**Crystals that contain niobium screened for a given entropy at 298 K**

Among 10 crystals that contain niobium, one with an entropy at 298 K of 27.52 J/(K·mol of atoms), within 0.70 J/(K·mol of atoms), was sought. Each candidate was calculated in turn with PBEsol in VASP. Each candidate's volume per atom, known from previous calculations, is shown in the table below.

| candidate | structure | volume per atom (Å³) |
|---|---|---|
| NbAlRh2 | P4/mmm | 14.22 |
| NbVN2 | P-6m2 | 9.56 |
| Ta3Nb | Fm-3m | 17.63 |
| KNbO3 | R3m | 12.83 |
| HfNbC | R3m | 14.80 |
| NbN | WC type | 10.64 |
| NbWC | P4/nmm | 12.88 |
| NbAl | I4_1/amd | 16.49 |
| Ta3NbC4 | P4/mmm | 10.97 |
| Nb3Sb | Pm-3n | 17.93 |

Earlier results for crystals that contain niobium showed that those with a larger volume per atom mostly had a higher entropy at 298 K. This guided the choice of candidates.

For KNbO3, the first candidate, the entropy at 298 K came out as 20.66 J/(K·mol of atoms). This was too low, so a crystal with a larger volume per atom came next: HfNbC, whose volume per atom was 14.80 Å³. It gave 24.48 J/(K·mol of atoms). A linear estimate from the last two results pointed to a volume per atom of about 16.37 Å³. The nearest remaining candidate was NbAl (16.49 Å³), which gave 27.30 J/(K·mol of atoms). This was the crystal that was sought, and the search stopped after three runs.